# Picking out one of the crystals that contain nitrogen by its maximum zone-centre phonon frequency without LO shift

Out of 16 crystals that contain nitrogen, which one has a maximum zone-centre phonon frequency without LO shift of 694.5 cm⁻¹, within 20.0 cm⁻¹? We calculate maximum zone-centre phonon frequency without LO shift one candidate at a time with MACE-MPA-0 in MACE 0.3.16. Here is the mean nearest-neighbour distance of each candidate, from earlier calculations:

<table>
<tr><th>candidate</th><th>structure</th><th>mean nearest-neighbour distance (Å)</th></tr>
<tr><td>ZrTaNb2N4</td><td>P3m1</td><td>2.2187</td></tr>
<tr><td>TiSi5N8</td><td>I-4</td><td>1.7597</td></tr>
<tr><td>Ti3Cr2N5</td><td>C2/m</td><td>2.0345</td></tr>
<tr><td>La2ZrS2N2</td><td>P-6m2</td><td>2.5131</td></tr>
<tr><td>Al2B3P3N2</td><td>Cm</td><td>1.7804</td></tr>
<tr><td>BN</td><td>zinc blende</td><td>1.5741</td></tr>
<tr><td>ZnAlSeN</td><td>R3m</td><td>2.0973</td></tr>
<tr><td>Sc5InN6</td><td>P-6m2</td><td>2.1582</td></tr>
<tr><td>ScGa4BN6</td><td>P3m1</td><td>1.8680</td></tr>
<tr><td>Hf2Ti2CN3</td><td>Pmm2</td><td>2.1757</td></tr>
<tr><td>Al3In3P4N2</td><td>P3m1</td><td>2.2499</td></tr>
<tr><td>ZrTiCN</td><td>P4/mmm</td><td>2.2399</td></tr>
<tr><td>GaSbN2</td><td>R3m</td><td>2.0404</td></tr>
<tr><td>YSc4InN6</td><td>P4mm</td><td>2.2428</td></tr>
<tr><td>HfW4CN4</td><td>R3m</td><td>2.1650</td></tr>
<tr><td>Zn2SiSnN4</td><td>Pc</td><td>1.9049</td></tr>
</table>

Looking at earlier results for crystals that contain nitrogen, we see that a larger mean nearest-neighbour distance usually comes with a lower maximum zone-centre phonon frequency without LO shift. That tells us where to look.

We start with La2ZrS2N2, and its maximum zone-centre phonon frequency without LO shift comes out at 316.3 cm⁻¹. Too low. Next is Ti3Cr2N5, whose mean nearest-neighbour distance is smaller at 2.0345 Å, and it gives 490.2 cm⁻¹. This is too low. A crystal with a smaller mean nearest-neighbour distance is next. This is Al2B3P3N2, with a mean nearest-neighbour distance of 1.7804 Å. It gives 702.3 cm⁻¹. This one meets the target of 694.5 cm⁻¹ within the tolerance, which makes it the crystal we were after.